Tuning the longitudinal speed of sound of ZnO (zinc blende) by pressure

At which pressure does ZnO (zinc blende) have a longitudinal speed of sound of 5.911 km/s, to within 0.008 km/s? We address this with PET-OMAD-S calculations in UPET 0.3.1. Runs were possible only at the settings 0, 1.5, 3 and 6 GPa.

Run one is at 1.5 GPa, with a result of 5.866 km/s. This undershoots the target. To learn which way to move, we try 0 GPa. The result is 5.824 km/s. By a linear estimate, the target lies at roughly 3.1 GPa. The run is made at 3 GPa, the nearest available setting. It returns 5.906 km/s. The tolerance is met, and the search stops after three runs.

The following table repeats each run from the text above in sequence.

| pressure (GPa) | longitudinal speed of sound (km/s) |
|---|---|
| 1.5 | 5.866 |
| 0 | 5.824 |
| 3 | 5.906 |